So for BN (Fmm2), we're looking for the biaxial strain in the (010) plane where the band gap comes out at 5.086 eV, within 0.008 eV. The runs are G0W0@PBEsol, done in VASP. The structures weren't relaxed with the same method. That was done beforehand with rev-vdW-DF2. The choices are -1, -0.5, 0, +0.5 and +1 %. Those are the only settings we can run.

The first run is at −0.5 %, and it gives 5.061 eV.

That's too low. One run doesn't tell us which way to go. So we try +0.5 % next. It gives 4.979 eV.

Put a straight line through those two points. The target sits at roughly −0.80 %. We run −1 %, the nearest setting, and get 5.101 eV.

We cannot meet the target of 5.086 eV with any setting. The two neighbours −1 % and −0.5 % bracket it. Each one misses. The closer one is −1 %, at 5.101 eV. Straight-line interpolation gives about −0.81 %.